The search covers 12 crystals that contain scandium. Its aim is a formation energy of -1.929 eV/atom, within 0.090 eV/atom. Each step is one calculation with LDA in ABINIT 10.8.3. The volume per atom of every candidate is known from earlier calculations. It is listed below.

| candidate | volume per atom (Å³) |
|---|---|
| YScAlN3 (P3m1) | 11.0 |
| Sc2Fe (I4/mcm) | 17.1 |
| YScIn2N4 (R-3m) | 12.3 |
| YScGaN3 (P3m1) | 11.3 |
| YSc2N3 (P-3m1) | 11.9 |
| ScGaIn2O6 (R3) | 11.3 |
| Sc2CO (P-6m2) | 13.3 |
| YScInN3 (P3m1) | 12.3 |
| ScAlO3 (R3c) | 9.4 |
| Sc3PbB (Pm-3m) | 19.2 |
| ScAl2Ga3N6 (P31m) | 11.1 |
| ScInO3 (R3c) | 11.8 |

This search draws on earlier results for crystals that contain scandium. In those, the formation energy was mostly higher when the volume per atom was larger. The next candidate is chosen accordingly.

First, ScAlO3 is calculated. It gives -3.668 eV/atom.

A result that is too low calls for a larger volume per atom. The candidate YScIn2N4 has 12.3 Å³. It yields -1.104 eV/atom.

This is above the target. The next candidate should have a smaller volume per atom. The choice is YScAlN3 (11.0 Å³), which gives -1.878 eV/atom.

This is the crystal sought. The search stops after three runs.